Here we search for the biaxial strain in the (0001) plane that gives WS2 (P6_3/mmc) a density of 7.743 g/cm³, within 0.040 g/cm³. Each run is a calculation with LDA in SIESTA. We can only run the calculations at the following settings: -3, -1.5, 0, +1.5 and +3 %. Values in between are not available.

At 0 %, the first calculation gives 8.121 g/cm³. Our result is too high, so we need to move the setting. We know that stretching a crystal usually lowers its density. That points us to +1.5 %, which gives 7.931 g/cm³. If we draw a straight line through the last two results, it hits the target at about +3.0 %. We run the nearest available setting, +3 %, and get 7.747 g/cm³. Good, that lies within the tolerance of the target value. The search ends here.